Task: find the biaxial strain in the (001) plane at which the mean nearest-neighbour distance of ZnSnAs2 (I-42d) reaches 2.5081 Å, within 0.0010 Å. Calculations use HSE06 in the unnamed plane-wave code. The search is confined to -1, -0.5, 0, +0.5 and +1 %, since runs are possible at these settings only.

A first run at 0 % gives a value of 2.5181 Å. The result so far is too high, and stretching a crystal usually moves its atoms apart. On that basis the search continues with −1 %, which returns 2.5082 Å. That meets the target of 2.5081 Å within the set tolerance, so no further runs are needed.